## On the thickness of a film with (10-10) faces required for a prescribed ionisation energy of AlP (wurtzite)

Using PySCF at the PBEsol+D3 level, we search for the thickness of a film with (10-10) faces at which the ionisation energy of AlP (wurtzite) equals 5.736 eV within 0.004 eV. Structural relaxation preceded the present calculations and was carried out with PBEsol. Calculations could be carried out only at 6.7, 10, 13.4 and 16.7 Å.

We begin at 6.7 Å, which gives 5.842 eV. A result that is too high at the outermost setting leaves only one direction open. The subsequent run therefore used 13.4 Å, for which the value was 5.749 eV. Moving further in the same direction, a run at 16.7 Å is performed, giving 5.738 eV. The result agrees with the target of 5.736 eV within the tolerance, which concludes the search.

For reference, the complete sequence of runs is given in the following table.

```
thickness (Å)	ionisation energy (eV)
6.7	5.842
13.4	5.749
16.7	5.738
```